## Adjusting the pressure to bring LuYAl2O6 (P4/mmm) to a target lattice parameter c

Search for the pressure that brings the lattice parameter c of LuYAl2O6 (P4/mmm) to 7.324 Å, within 0.003 Å, using SevenNet-0 calculations in SevenNet. Only 0, 1.5, 3, 4.5 and 6 GPa can be run, and nothing else is available.

Starting at 0 GPa gives 7.391 Å. 3 GPa next, because the value is too high and pressure usually shortens the lattice parameters. Result: 7.355 Å. The last two runs, joined by a straight line, meet the target at roughly 5.6 GPa. Using 6 GPa, the nearest available, gives 7.324 Å. Inside the tolerance, so search finished. Total: three runs.